I searched for the biaxial strain in the (0001) plane that gives MgMoN2 (P6_3/mmc) an in-plane stress of −7.5 GPa, accepting a deviation of 1.0 GPa. All runs used PBE with SIESTA. The available settings are limited to -2, -1, +1 and +2 %, so the answer has to be taken from among these.

At −2 %, the calculation gives −14.1 GPa. Because more stretching needs more tensile stress, and the current value is too low, the appropriate next step is −1 %. The run there gives −6.8 GPa.

This agrees with −7.5 GPa within the tolerance, so no further runs are needed. An interpolation between the runs places −7.5 GPa itself near −1.10 %.